### Finding the pressure that gives SiPbP2 (P3m1) a set volume per atom

We want to find the pressure at which the volume per atom of SiPbP2 (P3m1) reaches 22.4 Å³, within 0.2 Å³. We answer this with calculations using optB88-vdW in SIESTA. The runs are limited to 0, 2, 4 and 8 GPa.

At 0 GPa, the first run gives 27.0 Å³. The value so far is too high. We know that pressure lowers the volume per atom. So the next run used 4 GPa. It gave 24.3 Å³. From the last two runs, a straight line puts the target near 6.8 GPa. We use 8 GPa, which is nearest. This gives 22.5 Å³. That is close enough to the target of 22.4 Å³. The search stops here.